The aim was to find the biaxial strain in the (0001) plane at which the mean nearest-neighbour distance of SnS2 (CdI2 type) reached 2.575 Å, within 0.001 Å. Each run was a PBE+D3(BJ) calculation in the unnamed plane-wave code. The settings open to the runs were limited to -2.4, -1.6, -0.8 and 0 %.

The first calculation was done at 0 % and gave 2.583 Å. The last value was too high. The next setting, -1.6 %, was taken from the side indicated by the fact that stretching a crystal usually moves its atoms apart, and the run gave 2.568 Å.

From the last two runs, a linear estimate placed the target near -0.85 %. The closest setting that could be used was -0.8 %, where the value was 2.575 Å. Since this lay within the tolerance, the search was complete.